Crystals that contain nitrogen with a given refractive index

Which of 12 crystals that contain nitrogen has a refractive index of 2.118, within 0.030? The refractive index is calculated for one candidate at a time with PBEsol in the unnamed code. Earlier calculations provide the minimum direct gap for every candidate, as shown below.

\begin{tabular}{lrr}
\hline
candidate & structure & minimum direct gap (eV) \\
\hline
Si5GeN8 & Pm & 4.14 \\
Th2SeN2 & I4/mmm & 1.75 \\
Sc3GaIn2N6 & C2/m & 2.13 \\
Si3Ge3N8 & Pm & 3.30 \\
SiGe5N8 & R-3m & 2.13 \\
Hf2GeN4 & I-42d & 1.53 \\
Al2GaInN4 & Pm & 1.64 \\
MgGePN & P3m1 & 1.82 \\
Sc4GaN5 & I4/m & 1.33 \\
Zn2GaPN4 & I-4 & 2.92 \\
MgZn3C4N8 & R-3m & 2.53 \\
KMgScN2 & P-4m2 & 2.41 \\
\hline
\end{tabular}

For crystals that contain nitrogen, earlier results indicate that the refractive index mostly falls as the minimum direct gap rises: a larger minimum direct gap usually means a lower refractive index. This informs the selection.

For SiGe5N8, the first candidate, the refractive index comes out as 2.574. The value is too high. Zn2GaPN4 is calculated next, because its minimum direct gap of 2.92 eV is larger. The result is 2.360. The last two results, joined by a straight line, point to a minimum direct gap near 3.81 eV. Among those left, Si5GeN8 at 4.14 eV is closest, and it gives 2.108. The search ends here, as this crystal fulfils the requirement.